**Finding a crystal with a target band gap among crystals that contain gallium**

We searched 12 crystals that contain gallium for one with a band gap of 2.20 eV, to within 0.09 eV. Candidates were calculated one after the other with SCAN in VASP. The geometries entering these calculations come from a prior relaxation with PBE. The mean atomic mass of every candidate is known in advance and is listed below.

| candidate | structure | mean atomic mass (u) |
|---|---|---|
| AlGaIn2O6 | Cm | 42.23 |
| AlGaBi2 | P3m1 | 128.67 |
| ScGaN2 | P-4m2 | 35.67 |
| Ga3InO6 | R3 | 42.00 |
| GaIn2SbAs2 | Imm2 | 95.16 |
| ScGaIn3N5 | R3m | 52.92 |
| Ga4SbAsP2 | Pmm2 | 67.19 |
| ScAlGa2In2N6 | Cm | 43.76 |
| Al3GaO6 | R-3 | 24.67 |
| Ga2PN | P3m1 | 46.11 |
| GaInSbN | R3m | 80.08 |
| MnGa | CsCl type | 62.33 |

Earlier results for crystals that contain gallium show that those with a higher mean atomic mass mostly have a smaller band gap. We use this to guide the choice of candidates.

For the first candidate, Ga4SbAsP2, the calculation yields a band gap of 0.45 eV.

Too low a value calls for a lower mean atomic mass. The next candidate is ScGaN2, at 35.67 u, and it gives 2.15 eV.

This crystal satisfies the target of 2.20 eV, which ends the search.